Finding the pressure that gives AlN (wurtzite) the band gap we want

Our goal here is a band gap of 6.095 eV for AlN (wurtzite), within 0.040 eV. We vary the pressure and calculate each setting with G0W0@PBE in VASP. We take the crystal structures as relaxed beforehand with PBEsol, and compute everything here on top of them. Here the calculations cover 0, 2, 4 and 8 GPa and no other settings.

We start at 8 GPa and get 6.170 eV. Starting at an end of the range, we get a value that is too high. That leaves one direction to search in. 2 GPa comes next and gives 5.893 eV. The results at 2 GPa and 8 GPa lie on either side of the target, so we pick 4 GPa in between and get 5.989 eV. The results for the neighbouring settings 4 GPa and 8 GPa straddle 6.095 eV, but neither comes within the tolerance. 8 GPa is the closer of the two and gives 6.170 eV. Joining the two results with a straight line, we reach 6.095 eV at about 6.3 GPa.

The table below lists every run from above, in the order we ran them.

| pressure (GPa) | band gap (eV) |
|---|---|
| 8 | 6.170 |
| 2 | 5.893 |
| 4 | 5.989 |